At which biaxial strain in the (0001) plane does the mean nearest-neighbour distance of Cd2SeS (P3m1) come to 2.590 Å, within 0.001 Å? Calculations with PBE, run in VASP, are used to answer this. The available settings are limited to -3.6, -2.4, -1.2 and 0 %.

First, 0 % is tried, giving 2.600 Å.

The value so far is too high. Since stretching a crystal usually moves its atoms apart, -1.2 % was run next. It gave 2.590 Å.

With this, the target of 2.590 Å is matched within the tolerance. The search ends here.